### Search among crystals with the fcc structure for a target elastic constant C11

Among 8 crystals with the fcc structure, one with an elastic constant C11 of 155 GPa within 10 GPa is searched for. Each candidate is calculated in turn with RPBE using GPAW.

The mean nearest-neighbour distance of each candidate is known from earlier calculations and is listed below.

```
candidate  mean nearest-neighbour distance (Å)
Ru                                      2.7048
Ir                                      2.7447
Al                                      2.8754
Pt                                      2.8215
Ag                                      2.9749
Ni                                      2.5053
Ti                                      2.9316
Cu                                      2.6059
```

Among crystals with the fcc structure, a larger mean nearest-neighbour distance has mostly been found together with a lower elastic constant C11 in earlier calculations, and the search is guided accordingly. An elastic constant C11 of 257 GPa is obtained for Ni, the first candidate. This is too high, so a crystal with a larger mean nearest-neighbour distance is taken next: Cu, with 2.6059 Å. It gives 153 GPa. The crystal sought is thus identified after two runs.